This search looked for a Young's modulus of 232.6 GPa, within 6.0 GPa, among 10 crystals that contain tungsten. The Young's modulus was computed candidate by candidate with SevenNet-l3i5 in SevenNet.

Earlier calculations had already given the volume per atom for every candidate. These values are shown in the table.

```
candidate,structure,volume per atom (Å³)
Co7W,P4/mmm,11.439
NbPt4W6Mo,Pm,16.078
TiW3Si5,Cm,14.110
Nb3Ga2W3,R32,16.584
CrW3O12,P4/mmm,14.095
TiCo6W,P-6m2,11.632
CrW7N8,P3m1,10.043
HfTi2WO8,Pmmm,11.685
W2MoC3,Cm,10.562
TaW3Si5,Cm,14.707
```

The search drew on earlier results for crystals that contain tungsten, in which a larger volume per atom mostly coincided with a lower Young's modulus. Candidate 1, TiW3Si5, gave a Young's modulus of 189.7 GPa. Too low. A smaller volume per atom was sought, and CrW3O12, at 14.095 Å³, gave 233.4 GPa. This crystal met the target, so the search stopped here.